## Step by step: choosing the biaxial strain in the (001) plane for a wanted density in TaNbRu2 (P4/mmm)

In this example we wanted to know at which biaxial strain in the (001) plane the density of TaNbRu2 (P4/mmm) reached 12.47 g/cm³, within 0.01 g/cm³. We answered this with PBEsol calculations in GPAW. We restricted ourselves to 0, +0.75, +1.5 and +2.25 %, because no calculations could be carried out at any other setting.

Our first run was at 0 %. It gave 12.71 g/cm³. We were too high at this stage. Since stretching a crystal usually lowers its density, we moved to +1.5 %, on the side that should correct this. That run gave 12.55 g/cm³. Using a linear estimate from the last two runs, we expected the target at about +2.25 %. The run at +2.25 %, the nearest available setting, gave 12.47 g/cm³. This was within the tolerance, so the search stopped here.